Calculations with PBE in Quantum ESPRESSO were used to determine the pressure at which the density of Y2AlFeO6 (Fm-3m) reaches 5.99 g/cm³, within 0.03 g/cm³. No settings other than 0, 5, 10 and 20 GPa were considered in the calculations.

A first run is made at 0 GPa. It gives 5.73 g/cm³.

The next run used 10 GPa, which gave 6.00 g/cm³. This setting was chosen on the side indicated by physics, since pressure raises the density and the preceding value was too low.

The deviation from the target is within the tolerance. The search was therefore closed.

From an interpolation between the runs, exactly 5.99 g/cm³ is expected at about 9.63 GPa.